Which of 11 crystals that contain antimony has a volume per atom of 34.568 Å³, within 0.700 Å³? Runs with AM05 in SIESTA test one candidate at a time.

Known mean atomic mass of the candidates:

| candidate | structure | mean atomic mass (u) |
|---|---|---|
| InNi2Sb | Pmn2_1 | 88.5 |
| CoSbO3 | P4mm | 45.7 |
| NaMgSb | P4/nmm | 56.4 |
| Ga6In2SbAsP6 | Cm | 64.4 |
| AlSb | Pa-3 | 74.4 |
| La4Bi3Sb | Pm-3m | 163.0 |
| MgCuSb | half-Heusler | 69.9 |
| TaPb2SbO6 | Amm2 | 81.3 |
| Al3GaSb4 | Cm | 79.7 |
| ZnSnSb2 | I-42d | 106.9 |
| TaSbO5 | P2/m | 54.7 |

Earlier data on crystals that contain antimony: mean atomic mass and volume per atom mostly rise together. So a higher mean atomic mass points to a larger volume per atom. This guides the selection.

The search starts with TaPb2SbO6. Result: 16.138 Å³. The last result is too low, so the search moves to a higher mean atomic mass. La4Bi3Sb (163.0 u) gives 34.963 Å³. It meets the target of 34.568 Å³ within the tolerance. The search stops after two runs.